Using the unnamed code with PBEsol, the change in volume per atom is calculated for one candidate at a time, to find which of 10 lutetium-doped crystals has a value of 1.35 %, within 0.20 %. The table below lists the distance to the site's neighbours of each candidate, taken from earlier calculations.

| candidate | crystal structure | defect | mean distance to neighbours (Å) |
|---|---|---|---|
| CaMgZn4As4 | P2/m | Lu-doped, cell of 40 atoms | 2.8733 |
| Pt | fcc | Lu-doped, cell of 36 atoms | 2.7920 |
| BaTiO3 | R3m | Lu-doped, cell of 35 atoms | 2.1619 |
| YC2 | I4/mmm | Lu-doped, cell of 24 atoms | 2.5607 |
| Ba3MoO6 | C2/m | Lu-doped, cell of 40 atoms | 2.2288 |
| MoN | P6_3/mmc | Lu-doped, cell of 32 atoms | 2.2645 |
| ScB2 | P6/mmm | Lu-doped, cell of 54 atoms | 2.5324 |
| Y2O3 | C2/m | Lu-doped, cell of 30 atoms | 2.3272 |
| VO2 | P4_2/mnm | Lu-doped, cell of 24 atoms | 2.1445 |
| SrCl2 | fluorite | Lu-doped, cell of 48 atoms | 2.8262 |

For lutetium-doped crystals, previous calculations suggest that a larger distance to the site's neighbours usually goes together with a smaller value of the change in volume per atom. The search made use of this trend.

The first calculation is for Lu-doped ScB2 and gives 0.60 %. The value is too low. The next choice is therefore Lu-doped Y2O3, which has a smaller distance to the site's neighbours of 2.3272 Å, and its result is −0.52 %. With Lu-doped Y2O3, the value moved away from the target instead of closer, which shows that the distance to the site's neighbours does not decide everything. The search therefore continues. Since the result is below the target, a crystal with a smaller distance to the site's neighbours is chosen next. This is Lu-doped VO2, whose distance to the site's neighbours is 2.1445 Å, and it gives 4.63 %. The last two results give a straight line. The target lies at a distance to the site's neighbours of about 2.2609 Å. Of the candidates left, Lu-doped MoN is closest (2.2645 Å). It gives 1.46 %. This matches the target of 1.35 % within the tolerance, so the search among the crystals ends here.